For TaWSi4 (Cmmm), we vary the thickness of a film with (010) faces until the mean nearest-neighbour distance matches 2.51 Å to within 0.01 Å, calculated with PBEsol in Quantum ESPRESSO. The accessible settings are restricted to 4, 8, 11.9 and 15.9 Å.

The first run, at 8 Å, gives 2.53 Å. This is too high, and one run does not show which direction lowers it. A second run at 4 Å gives 2.50 Å. The search is complete after two runs, since this value matches the target within the tolerance.